In search of the right biaxial strain in the (010) plane: the mean nearest-neighbour distance of W2MoSi6 (C2/m)

At which biaxial strain in the (010) plane does the mean nearest-neighbour distance of W2MoSi6 (C2/m) reach 2.604 Å, within 0.002 Å? Calculations with r2SCAN in the unnamed plane-wave code are used to answer this question. Within this study, a crystal can be computed at -1, -0.5, 0, +0.5 and +1 % only.

An initial run is made at 0 %, and it gives 2.587 Å. It is well established that stretching a crystal usually moves its atoms apart. As the current result was too low, the setting +0.5 % was the sensible next choice, and it returned 2.596 Å.

Drawing a straight line through the last two points places the target near +0.94 %. The run is made at +1 %, the nearest possible setting, and returns 2.604 Å. That is close enough to the target of 2.604 Å, so the search stops after three runs.

The following table summarises each of these runs in turn, from the first to the last.

| strain (%) | mean nearest-neighbour distance (Å) |
|---|---|
| 0 | 2.587 |
| 0.5 | 2.596 |
| 1 | 2.604 |